Biaxial strain in the (0001) plane as a route to a target strain normal to the plane in LiAlS2 (P3m1)

This search looks for the biaxial strain in the (0001) plane at which the strain normal to the plane of LiAlS2 (P3m1) equals -1.511 %, to within 0.200 %. All runs are done with PET-OMat-S in UPET 0.3.1. A run can be set up at -3, -1.5, +1.5 and +3 %, but not at any other setting.

At +1.5 %, the first value is -0.528 %.
The current result is too high, and a crystal that is stretched in a plane usually gets thinner across it. The search therefore continues with +3 %, which gives -1.558 %.
This is within the tolerance. The search is complete.
If one interpolates between the runs, exactly -1.511 % falls at about +2.93 %.